I wanted to know at which biaxial strain in the (11-20) plane the volume per atom of Hf2VN3 (P-3m1) would come to 10.54 Å³, within 0.03 Å³. This was worked out with PBEsol calculations in VASP 6.6.1. Runs were possible only at the settings -2.4, -1.2, 0, +1.2 and +2.4 %, so the calculations were limited to these values.

A first run was made at −2.4 %. It gave 10.17 Å³. At this point the value was too low. From physics, stretching a crystal usually gives it more volume. Following this, 0 % was run next and gave 10.42 Å³.

From a straight line through the two most recent runs, the target lay at about +1.2 %. The next run was made at +1.2 %, the nearest available setting, and gave 10.55 Å³. This met the target of 10.54 Å³ within the tolerance, so the search was complete.